Target: a linear thermal expansion coefficient at 300 K of 5.84 ×10⁻⁶/K, within 0.90 ×10⁻⁶/K, among 15 crystals with the antifluorite structure. Calculations run one candidate at a time, with PBEsol in VASP.

Known shear modulus of the candidates, taken from earlier calculations:

```
candidate  shear modulus (GPa)
Al2Cu                     58.9
Al2Pt                     41.8
Na2O                      32.2
K2Pt                       7.8
Rb2O                      10.0
Ir2P                     104.5
Rb2S                       8.0
Al2Pd                     36.7
Na2Te                     11.6
K2Te                       7.0
Rb2Se                      7.0
Rb2Te                      5.7
Ga2Pd                     18.6
Be2C                     236.4
Li2O                      72.5
```

Guide for the choice: in earlier results for crystals with the antifluorite structure, shear modulus and linear thermal expansion coefficient at 300 K mostly move in opposite directions, a higher shear modulus with a smaller linear thermal expansion coefficient at 300 K.

The search begins with Ir2P, whose linear thermal expansion coefficient at 300 K is 7.05 ×10⁻⁶/K.

Since the value is too high, Be2C is tried next for its higher shear modulus of 236.4 GPa. It gives 6.43 ×10⁻⁶/K.

Close enough to 5.84 ×10⁻⁶/K, so this crystal is the one looked for.